This exercise finds the share of V replaced by Nb giving VB (rock salt) a volume per atom of 9.364 Å³, within 0.100 Å³. All runs are LDA calculations in the unnamed code. Only the settings 0, 33.3, 66.7 and 100 % are available for runs.

We start at 33.3 % and obtain 10.238 Å³. This is too high, and one run does not show which way to go. A second run at 66.7 % gives 11.053 Å³. The wrong direction was taken. On the other side, at 0 %, the result is 9.319 Å³. The deviation from the target of 9.364 Å³ is within the tolerance, so no further runs are needed.

The following table summarizes every run in the order in which it was performed.

```
share replaced (%)  volume per atom (Å³)
33.3                              10.238
66.7                              11.053
0                                  9.319
```